**Finding the pressure at which Ga4Te3S3 (Immm) reaches a target mean nearest-neighbour distance**

The question is at which pressure the mean nearest-neighbour distance of Ga4Te3S3 (Immm) reaches 2.6700 Å, within 0.0030 Å. This can be answered with calculations using PET-OMat-S in UPET. The set of settings is fixed at 0, 1, 2 and 4 GPa, and runs outside that set are not possible.

The first run, at 1 GPa, gives 2.6818 Å. The value so far is too high. Since pressure usually brings the atoms closer together, the next setting to try is 4 GPa, which gives 2.6447 Å. A straight line through the last two runs reaches the target at about 2.0 GPa. The nearest available setting is 2 GPa, which gives 2.6698 Å. That falls within the tolerance around the target, which ends the search.